The question is at which biaxial strain in the (0001) plane the mean nearest-neighbour distance of SiGe (P3m1) comes to 2.4455 Å, within 0.0010 Å. It was answered by calculations with GFN1-xTB using tblite 0.8.0. Results can be obtained at -0.8, 0, +0.8 and +1.6 %, and at no other settings.

A first run was made at 0 % and gave 2.4526 Å. Because stretching a crystal usually moves its atoms apart, a value that is too high indicates on which side the next setting should lie. Accordingly, -0.8 % was tried, with a result of 2.4449 Å. This lies within the tolerance, and the search was ended after two runs.